Using SIESTA with vdW-DF, I determine at which biaxial strain in the (001) plane the minimum direct gap of MgCdGe2P4 (I-4) is 1.439 eV, to within 0.020 eV. Before these calculations, I had relaxed the crystal structures with PBEsol. My calculations are restricted to the settings -2.4, -1.2, 0, +1.2 and +2.4 %, so I cannot evaluate any value in between.

Run 1 is at 0 %. It gives 1.496 eV. With the value above the target and only one run done, I probe at -2.4 %. The result is 1.629 eV. The linear estimate from the last two runs is about +1.0 %. The closest setting is +1.2 %. It gives 1.392 eV. Result of the search: no setting qualifies. The target of 1.439 eV sits between the values from 0 % and +1.2 %, two neighbouring settings, and both miss the tolerance. The best I have is +1.2 %, at 1.392 eV. A straight line through both results crosses 1.439 eV at about +0.7 %.